### Tuning the volume per atom of BN (wurtzite) by strain along [0001] under uniaxial stress

The question for BN (wurtzite) is which strain along [0001] under uniaxial stress puts its volume per atom at 5.985 Å³, allowing 0.004 Å³ either way. We find out with PBE calculations in CP2K 2026.2. Calculations were possible only at 0, +0.5, +1 and +1.5 %.

We start at +1.5 %, which gives 6.065 Å³.

The value so far is too high. Since stretching a crystal usually gives it more volume, the next setting should lie on the side that corrects this, so we try +1 %, which gives 6.038 Å³.

From the last two runs, a linear estimate gives about +0.02 %. We take the nearest available setting, 0 %, and obtain 5.984 Å³.

With this result inside the tolerance, we can stop the search.